The question here is at which strain along [001] under uniaxial stress the transverse strain of SnO2 (rutile) reaches -0.6 %, within 0.1 %. We answer it with CHGNet 0.3.0+D3(BJ) calculations in the chgnet package. We were able to run the calculations at -1.5, -0.75, +0.75 and +1.5 %, and at no other settings.

The initial setting is -1.5 %, and it gives 0.6 %. Because a crystal that is stretched in one direction usually shrinks across it, a result that is too high tells us which side of the range to try next. We therefore choose +0.75 % and obtain -0.3 %. Drawing a straight line through the two most recent points gives roughly +1.50 % for the target. The closest setting we can use is +1.5 %, and it yields -0.6 %. The search is therefore complete after three runs.